A density of 5.7 g/cm³, within 0.4 g/cm³, is to be found among 12 crystals of space group I4/mmm. Calculations with r2SCAN in the unnamed code are carried out for one candidate at a time.

For all candidates the mean atomic mass is known in advance. The values are given in the following table.

| candidate | mean atomic mass (u) |
|---|---|
| VRh8 | 97.14 |
| Ti2VCN2 | 31.12 |
| HfAu2 | 190.81 |
| BaMg2Ge2 | 66.24 |
| TaMo2 | 124.28 |
| ZrPd7As2 | 98.60 |
| LaNi2P2 | 63.65 |
| Ta8Cr | 166.62 |
| SrCa5Nb2O8 | 37.61 |
| Sr3Ti2O7 | 39.22 |
| Ti2AlCu | 46.57 |
| Sr2Zn3As2O2 | 61.47 |

In earlier results for crystals of space group I4/mmm, the density mostly rises with the mean atomic mass, a higher mean atomic mass going with a higher density. This trend guides the selection.

1. For the first candidate, TaMo2, the calculation gives 12.6 g/cm³.
2. This result is too high, so a crystal with a lower mean atomic mass is taken next: Sr3Ti2O7, with a mean atomic mass of 39.22 u. It gives 5.0 g/cm³.
3. A straight line through the last two results places the target at a mean atomic mass of about 47.05 u. Of the candidates left, Ti2AlCu comes nearest, with 46.57 u, and it gives 5.2 g/cm³.
4. The value is too low. The next candidate is therefore Sr2Zn3As2O2, whose mean atomic mass is higher, at 61.47 u, and for which 5.8 g/cm³ is obtained.

Since this value lies within the tolerance, the crystal is identified as the one that was sought, four runs having been made in all.